The question here is at which biaxial strain in the (001) plane the volume per atom of NbWMoSi6 (Fmm2) reaches 13.689 Å³, within 0.030 Å³. I answered it with PBEsol calculations in VASP. Only a fixed set of settings could be run, namely -0.8, 0, +0.8 and +1.6 %.

At +1.6 %, the first calculation yielded 14.053 Å³. It is known that stretching a crystal usually gives it more volume. Because the current value was too high, this pointed to 0 % as the next setting, and the run there gave 13.688 Å³.

Since this value lies within the tolerance, no further runs were needed, and the search took two runs in total. An interpolation between the runs places the exact value of 13.689 Å³ at about +0.004 %.